Dependence of the shortest interatomic distance of C (diamond) on biaxial strain in the plane normal to [110]

At what biaxial strain in the plane normal to [110] does the shortest interatomic distance of C (diamond) come to 1.552 Å, within 0.002 Å? Calculations with r2SCAN in the unnamed code answer this. Values exist only at -3, 0, +0.21, +1.45 and +2.46 %, with no intermediate settings.

Initially, at 0 %, the value is 1.542 Å. It is known that stretching a crystal usually moves its atoms apart. As the value obtained so far is too low, +1.45 % is chosen next and yields 1.548 Å.

A linear estimate places the target at about +2.42 %. The run at the nearest setting, +2.46 %, yields 1.552 Å. The result matches the target of 1.552 Å within the tolerance, so the search ends after three runs.